The question was at which share of Hf replaced by Zr the lattice parameter c of Hf4CN3 (R-3m) would reach 10.8123 Å, within 0.0070 Å, and we answered it with r2SCAN calculations in VASP. Only the settings 0, 37.5, 62.5, 87.5 and 100 % are admissible for the calculations.

To begin with we ran at 100 %, and the result was 10.8270 Å. That first run, at the outermost setting, gave a value that was too high. Nothing lay past it, so we went the other way to 62.5 %, and the result was 10.7636 Å. Joining the last two results with a straight line pointed to about 91 % for the target. The run at 87.5 %, the nearest available setting, gave 10.8090 Å. That was within the tolerance, so we stopped there.